Finding the biaxial strain in the (0001) plane that gives SnS2 (CdI2 type) the right in-plane stress

The question is which biaxial strain in the (0001) plane gives SnS2 (CdI2 type) an in-plane stress of -0.79 GPa, within a tolerance of 0.10 GPa. Each step is a calculation with PBE+D3(BJ), carried out in VASP. Because runs can only be performed at -1, -0.5, +0.5 and +1 %, the question comes down to choosing among these settings.

The search begins at +1 %, where the result is 1.41 GPa.

It is known that more stretching needs more tensile stress. Since the value found so far is too high, the search shifts accordingly to +0.5 %, where the result is 0.72 GPa.

A straight line through the last two runs reaches the target at about -0.59 %. The nearest available setting is -0.5 %, which gives -0.75 GPa.

This result is close enough to the target of -0.79 GPa, and the search stops.